The question is at which pressure the minimum direct gap of AlBP2 (P-4m2) equals 0.47 eV, to within 0.02 eV. It is answered by PBE+D3(BJ) calculations carried out in VASP 6.6.1. Runs are available only at the following settings: 0, 5, 10 and 15 GPa.

Run 1, at 0 GPa: 0.70 eV.

First run: boundary setting, value too high. Consequently only one direction is open. The next run, with 5 GPa, returns 0.61 eV.

A straight line through the two most recent results crosses the target at approximately 12.8 GPa. Calculated at 15 GPa: 0.44 eV.

With the target between the values at 5 GPa and 15 GPa, the setting 10 GPa is tried. It gives 0.52 eV.

Result of the search: no suitable setting. The target value 0.47 eV lies between the results for the neighbouring settings 10 GPa and 15 GPa. Of these, 15 GPa is closer, at 0.44 eV. Interpolating linearly between them places the target near 13.1 GPa.